Target: a shortest interatomic distance of 2.053 Å for BeS (zinc blende), within 0.006 Å. Setting varied: pressure. Method: LDA in the unnamed plane-wave code. Values are available at -2, -1, 0, 0.9, 2.1, 4.5, 9, 15, 22.5 and 30 GPa. Other settings have no entries.

First run: at 0 GPa, 2.077 Å. Because pressure usually brings the atoms closer together, a value that is too high calls for a move to 9 GPa. The run with 9 GPa gives 2.025 Å. The last two runs give a linear estimate of about 4.15 GPa. The next run is at 4.5 GPa, the nearest available setting. It gives 2.049 Å. The target is met within the tolerance. The search ends after three runs.